We look for the biaxial strain in the (001) plane that gives W2MoSe3S3 (Cm) an in-plane stress of −3.90 GPa, within 0.40 GPa. Each run is a PBE+D3(BJ) calculation in VASP. The available settings are -1.5, -0.75, +0.75 and +1.5 %. No other values can be used.

Run 1 is at +0.75 %. We get 1.86 GPa. The value so far is too high. Since more stretching needs more tensile stress, we move to −1.5 %. It gives −4.03 GPa. This is within the tolerance, so the search ends. An interpolation between the runs puts exactly −3.90 GPa at about −1.450 %.